## A prescribed strain normal to the plane for TaAlO4 (Pbcn) and the biaxial strain in the (001) plane required to reach it

The following question is considered: at which biaxial strain in the (001) plane is a strain normal to the plane of -0.8 % obtained for TaAlO4 (Pbcn), within 0.1 %? It is answered by calculations with PET-MAD-S 1.6 in UPET. The settings open to calculation are restricted to -1, -0.5, +0.5 and +1 %.

The first run, at -0.5 %, gives 0.4 %. The value obtained so far is too high. Since a crystal that is stretched in a plane usually gets thinner across it, the next run is made at +1 %, which gives -0.8 %. The target of -0.8 % is reached at +1 %, where -0.8 % is found, and the search is concluded after two runs.